Search for Al2SbAs (P3m1): at what share of As replaced by P is the lattice parameter c equal to 6.905 Å, within 0.008 Å? Each run is a PET-MAD-S 1.6 calculation in UPET. Runs are available only at 0, 33.3, 66.7 and 100 %.

At 100 %, the first run gives 6.819 Å.

The first run used the setting at the end of the range, and its value was too low. Only settings on one side remain. The next run uses 33.3 % and gives 6.887 Å.

A straight line through the last two runs reaches the target at about 16 %. The nearest setting available is 0 %. It gives 6.925 Å.

No available setting hits 6.905 Å. Between 0 % and 33.3 % the result crosses the target, but both ends fall outside the tolerance. Nearest: 33.3 %, 6.887 Å. Straight-line estimate: about 18 %.

Runs, in the order made:

| share replaced (%) | c (Å) |
|---|---|
| 100 | 6.819 |
| 33.3 | 6.887 |
| 0 | 6.925 |